Question: which of 15 crystals of space group P3m1 that contain tin reaches a transverse speed of sound of 1.45 km/s, to within 0.10 km/s? Candidates are run one after another with PET-OMat-S in UPET 0.3.1. From earlier calculations, the candidates have the following values of mean nearest-neighbour distance:

| candidate | mean nearest-neighbour distance (Å) |
|---|---|
| CuPd2Sn | 2.662 |
| NiCuSn3 | 2.695 |
| Si3GeSn2 | 2.499 |
| Mn2CoCuGeSn | 2.524 |
| AuSnBi | 2.837 |
| Y2MgAu2Sn | 2.867 |
| Si12SnC3 | 2.110 |
| TiCo6Si3Sn3 | 2.466 |
| NiAgAu4Sn6 | 2.769 |
| NiAg2Sn | 2.688 |
| SiSnC2 | 1.975 |
| Hf4PtSnC4 | 2.206 |
| VGaSnC | 2.099 |
| CuAuSnBi | 2.731 |
| InNiAuSn | 2.648 |

Among crystals of space group P3m1 that contain tin, a larger mean nearest-neighbour distance has mostly gone with a lower transverse speed of sound in earlier results, and the search uses that as a guide.

Starting with CuAuSnBi, we get 1.20 km/s. Too low. We move to a smaller mean nearest-neighbour distance and try CuPd2Sn (2.662 Å), which gives 1.44 km/s. So this is the crystal we were looking for.